Finding the biaxial strain in its plane that gives MgSn3O4 (single layer) a chosen minimum direct gap

We want to find the biaxial strain in its plane at which MgSn3O4 (single layer) has a minimum direct gap of 2.77 eV, within 0.01 eV. To find it, we use calculations with PBE+D3(BJ), carried out in VASP. Calculations are available only at the following settings: -0.75, 0, +0.75 and +1.5 %.

The first run, at +0.75 %, gives 2.70 eV.

The value is too low. Since one run cannot tell us in which direction to move, we try a second setting, -0.75 %, and obtain 2.78 eV.

This is within the tolerance of the target, so the search ends here.

For exactly 2.77 eV, interpolation between the runs gives about -0.563 %.